The question here is at which biaxial strain in the (110) plane the density of CoCu2 (I4/mmm) comes within 0.010 g/cm³ of 8.644 g/cm³. I answered it with MEAM calculations in LAMMPS 22 Jul 2025. Only the settings -1, 0, +1 and +2 % are open to calculation here.

At +1 %, the first run gives 8.736 g/cm³. So far the value is too high. Since stretching a crystal usually lowers its density, I moved to +2 %, which gives 8.650 g/cm³. The result meets the target of 8.644 g/cm³ within the tolerance, so the search ends after two runs.